On the share of K replaced by Na at which K2Se (antifluorite) attains a prescribed lattice parameter a

To find the share of K replaced by Na that brings the lattice parameter a of K2Se (antifluorite) to 7.7366 Å within 0.0400 Å, a series of PBE calculations was run in GPAW. Calculations are, however, available only at 0, 25, 50, 75 and 100 %, so the answer must be drawn from these settings alone.

The first run, at 100 %, gives 6.8449 Å. At the extreme setting tried first, the value came out too low. This leaves only the settings on one side of it, and of these 50 % is the next to be tried, yielding 7.3387 Å.

A straight line through the last two runs reaches the target at about 10 %. The nearest available setting is 0 %, which gives 7.7244 Å. This falls within the tolerance, and the search concludes after three runs.